The question is at what shear strain between [11-20] and [1-100] the mean nearest-neighbour distance of Ti (hcp) reaches 2.855 Å, to within 0.001 Å. It is answered by calculations with PET-OMat-S in UPET 0.3.1. Only 0, +1.5, +3 and +4.5 % are on offer as run settings.

A first calculation at 0 % comes out at 2.879 Å.

As the opening run used the end-most setting and the result was too high, the search can only go one way from here. +1.5 % gave 2.874 Å.

Going the right way, though not yet far enough. At +3 % the result is 2.865 Å.

By a linear estimate the target sits at about +4.7 %, so the next run is at the nearest available setting, +4.5 %. Result: 2.855 Å.

That is within the tolerance of the target, so the search stops here after four runs.

For the record, every run described above, oldest first:

```json
[
  {"strain (%)": 0, "mean nearest-neighbour distance (Å)": 2.879},
  {"strain (%)": 1.5, "mean nearest-neighbour distance (Å)": 2.874},
  {"strain (%)": 3, "mean nearest-neighbour distance (Å)": 2.865},
  {"strain (%)": 4.5, "mean nearest-neighbour distance (Å)": 2.855}
]
```